We look for the biaxial strain in the (0001) plane at which TiTa7Al2C6 (P3m1) has a volume per atom of 12.51 Å³. A deviation of up to 0.01 Å³ is accepted. The calculations use PET-OMAD-S in UPET. Runs can be carried out at -1.5, -1, -0.5 and 0 % and at no other settings.

The first run is at -1 %. It gives 12.36 Å³. The last value was too low. It is known that stretching a crystal usually gives it more volume. We therefore try -0.5 %. With this setting the result is 12.43 Å³. A straight line through the last two runs reaches the target at about +0.07 %. The nearest available setting is 0 %. It gives 12.51 Å³. The result lies within the tolerance. The search took three runs in total.